To find a crystal with a substitution energy of 5.98 eV (tolerance 0.20 eV) among 15 selenium-doped crystals that contain oxygen, we calculated candidates individually with HSE06 in the unnamed code.

The distance to the site's neighbours of each candidate, known from earlier calculations, is listed in the following table.

```
candidate  crystal structure                      defect  mean distance to neighbours (Å)
NbGaO4                  C2/m  Se-doped, cell of 36 atoms                           2.3630
Sc2O3                   C2/m  Se-doped, cell of 45 atoms                           2.5093
CaMoO4                I4_1/a  Se-doped, cell of 24 atoms                           2.2955
ZnGa2O4               spinel  Se-doped, cell of 28 atoms                           2.1766
ZnO                rock salt  Se-doped, cell of 54 atoms                           2.3674
BaBiO3                   R-3  Se-doped, cell of 30 atoms                           2.7284
Zn2BiSbO6                R-3  Se-doped, cell of 30 atoms                           2.6093
Y2Si2O7               P2_1/m  Se-doped, cell of 44 atoms                           2.1698
Sr2TiO4               I4/mmm  Se-doped, cell of 35 atoms                           2.4076
Ca2Ta2O7               Fd-3m  Se-doped, cell of 44 atoms                           2.4279
Li7TaO6                   R3  Se-doped, cell of 56 atoms                           2.3818
LiNbO3                   R3c  Se-doped, cell of 40 atoms                           2.0154
ZrSiO4              I4_1/amd  Se-doped, cell of 48 atoms                           2.0985
GeO2                    Pbcn  Se-doped, cell of 24 atoms                           1.9921
Ca2SiO4               I4/mmm  Se-doped, cell of 35 atoms                           2.3192
```

Among selenium-doped crystals that contain oxygen, a larger distance to the site's neighbours has mostly gone with a lower substitution energy in earlier results. The search was guided by this relation. Starting with Se-doped Sc2O3, we obtain a substitution energy of 5.63 eV. The result falls short of the target. Moving to a smaller distance to the site's neighbours, we calculated Se-doped Ca2Ta2O7 (2.4279 Å) and obtained 5.97 eV. Accordingly, this is the crystal being sought, found after two runs.